Using PBEsol in VASP, I searched for the pressure at which ZnTe (zinc blende) has a longitudinal speed of sound of 3.92 km/s, to within 0.01 km/s. The available runs cover 0, 1.5, 3 and 4.5 GPa and nothing in between.

My first calculation is at 0 GPa. It gives 3.80 km/s. My first run used a setting at one end of the available range, and the value came out too low. That left only the settings on one side. I ran 3 GPa next, and it gave 4.01 km/s. A straight line through the last two runs reaches the target at about 1.7 GPa. The nearest setting available is 1.5 GPa, which gives 3.92 km/s. This result meets the target within the tolerance, and three runs were enough.